## Search for the biaxial strain in the (11-20) plane that gives Mg2Zn3O5 (R3m) the wanted mean nearest-neighbour distance

Calculations with rigid-ion Morse (LAMMPS) were used to establish which biaxial strain in the (11-20) plane brings the mean nearest-neighbour distance of Mg2Zn3O5 (R3m) to 1.958 Å, with a tolerance of 0.001 Å. At -2.25, -1.5, -0.75 and 0 %, and at no other setting, runs could be performed.

At 0 %, the initial value is 1.968 Å.

Given that stretching a crystal usually moves its atoms apart, and that the value so far is too high, the next setting is -1.5 %. It gives 1.958 Å.

That is close enough to 1.958 Å, and the search concludes after two runs.